PbTiO3 (P4mm): the strain along [001] under uniaxial stress is sought at which the mean nearest-neighbour distance equals 2.0096 Å within 0.0007 Å. Runs use PET-OMAD-S in UPET 0.3.1. Runs are available only at -4.5, -3, -1.5 and 0 %.

First run, at 0 %: 1.9957 Å.
The first run used the setting at one end of the range, and its value came out too low. That leaves only the settings on one side, so −1.5 % is tried next. It gives 1.9988 Å.
The step was in the right direction but too small. At −3 %, further along, the result is 2.0040 Å.
A straight line through the last two runs reaches the target at about −4.6 %. The nearest available setting, −4.5 %, gives 2.0099 Å.
The target is 2.0096 Å, and this result is within tolerance. The search ends after four runs.